At which number of layers does the electron affinity of B2O3 (R-3c) reach 2.52 eV, within 0.03 eV? We answer this with calculations using rev-vdW-DF2 in Quantum ESPRESSO 7.5. Runs can be done at 1, 2, 3 and 4 layers, and at no other setting.

We start at 1 layer. The result is 1.92 eV. The result of the first run, made at the edge of the range of settings, was below the target. This leaves settings on one side only. Of these, 3 layers is run next, with the result 2.52 eV. This is within the tolerance, so the search ends.